This search targets a density of 3.98 g/cm³ (within 0.02 g/cm³) for Li2AlNiO4 (C2/m), varying the biaxial strain in the (001) plane. All runs use PBEsol in VASP 6.6.1. Runs can be performed at -3, -1.5, 0, +1.5 and +3 %, but not at any intermediate setting.

At −1.5 %, the first result is 4.25 g/cm³.

The value we have is too high, and stretching a crystal usually lowers its density. This places the next run at +1.5 %, which returns 4.08 g/cm³.

A straight line through the last two runs reaches the target at about +3.3 %. The nearest available setting, +3 %, gives 3.99 g/cm³.

This matches the target of 3.98 g/cm³ within the tolerance, so the search ends.